Goal: a maximum zone-centre phonon frequency without LO shift of 179.0 cm⁻¹, within 20.0 cm⁻¹, among 12 crystals that contain lead. The maximum zone-centre phonon frequency without LO shift comes from PBE calculations in CP2K, one candidate at a time.

The following table gives the known mean atomic mass for every candidate.

```
candidate,mean atomic mass (u)
Zn2Pb (cubic Laves),112.7
GeSnPb2 (R3m),151.4
Sn2PbSe3 (P-3m1),113.6
Zn2GePbO6 (R3),50.7
Si2Ge2PbC (P3m1),70.1
SnPb3 (P-4m2),185.1
SnPb7Se4S4 (Cmmm),125.8
Pb3SeS2 (P3m1),127.4
Ge7Pb (Pmm2),89.5
Pb6SeS5 (C2/m),123.5
ZrTiPb2O6 (Pmm2),64.9
HgPb2Te2Se (P-3m1),158.2
```

For crystals that contain lead, earlier results suggest that a higher mean atomic mass mostly goes with a lower maximum zone-centre phonon frequency without LO shift, and the choice of candidates follows this. I start with ZrTiPb2O6, which gives 730.9 cm⁻¹. The result is above the target. I turn to a crystal with a higher mean atomic mass, HgPb2Te2Se (158.2 u), which gives 120.1 cm⁻¹. A linear estimate from the last two results gives a mean atomic mass of about 149.2 u. The closest remaining candidate is GeSnPb2 (151.4 u). Its result is 182.2 cm⁻¹. That matches the target of 179.0 cm⁻¹, and the search stops after three runs.